Dependence of the uniaxial stress of ZrAl4C4 (P-3m1) on strain along [1-100] under uniaxial stress

For ZrAl4C4 (P-3m1), the strain along [1-100] under uniaxial stress that gives a uniaxial stress of -5.749 GPa within 0.600 GPa is determined with PBE, using the unnamed code. Runs are restricted to -2, -1, +1 and +2 %.

A first run is made at -1 % and gives -2.986 GPa. Because more stretching needs more tensile stress, and the value so far is too high, the search was moved to -2 %. A value of -6.085 GPa was found. The result is close enough to -5.749 GPa, so the search is ended. In total, two runs were made.